The goal is a Young's modulus of 52 GPa, within 2 GPa, among 12 crystals of three elements. The candidates are calculated one by one with PBEsol+D3 in SIESTA 5.4.2. Earlier calculations already give the volume per atom of each candidate, as listed in the table below.

```
candidate         volume per atom (Å³)
Al4Se3S (P3m1)                  23.540
Zn2TeSe (P3m1)                  25.249
ZnCdTe2 (P3m1)                  30.924
Zn4TeSe3 (P-43m)                23.597
GaTlSe2 (I4/mcm)                25.119
In2SeS (P6_3mc)                 26.936
MgCdSe2 (R3m)                   26.945
Rb4ClF3 (Pm-3m)                 25.952
Ca4H3F5 (P-43m)                 13.011
Ga2SbP (P-4m2)                  24.058
MgSn3O4 (Amm2)                  16.885
InAlN2 (P-4m2)                  12.769
```

Earlier results for crystals of three elements show that those with a larger volume per atom mostly have a lower Young's modulus, and this guides which candidate to try next.

Starting with Ga2SbP, the Young's modulus is 98 GPa.

That is too high, so a crystal with a larger volume per atom is next: MgCdSe2, whose volume per atom is 26.945 Å³. It gives 38 GPa.

Fitting a straight line through the two most recent results gives a volume per atom of about 26.271 Å³, and the nearest remaining candidate, Rb4ClF3 at 25.952 Å³, yields 34 GPa.

The value for Rb4ClF3 moved against the expected direction, so the volume per atom is not all that counts here. We proceed with the remaining candidates. Because the result is too low, we choose GaTlSe2 next, whose volume per atom of 25.119 Å³ is smaller. Its value is 51 GPa.

With this result the search is complete, as this crystal is the one we set out to find.